Among 10 crystals with the rock-salt structure, one with a transverse speed of sound of 3.50 km/s (within 0.08 km/s) is sought. Candidates are calculated one after the other with optB88-vdW in SIESTA 5.4.2.

For each candidate, volume per atom is already known from earlier calculations and is listed here:

```
candidate,volume per atom (Å³)
ZnO,9.95
LaS,25.76
CdS,20.90
ScS,17.80
NaBr,26.69
SrO,17.34
YS,21.17
HfN,11.74
ZrN,12.22
TiN,9.63
```

Previous results on crystals with the rock-salt structure were used as a guide. For these, a larger volume per atom has mostly been accompanied by a lower transverse speed of sound. For TiN, taken as the first candidate, 5.98 km/s is obtained. The value is too high. A candidate with a larger volume per atom, LaS at 25.76 Å³, was calculated next and yields 2.71 km/s. A straight line through the last two results puts the target at a volume per atom of about 21.86 Å³. Of the remaining candidates, YS comes nearest (21.17 Å³), and it gives 3.11 km/s. A linear estimate from the last two results places the target near a volume per atom of 16.69 Å³. The closest remaining candidate is SrO, at 17.34 Å³, which gives 3.55 km/s. This crystal meets the tolerance and is the one that was looked for.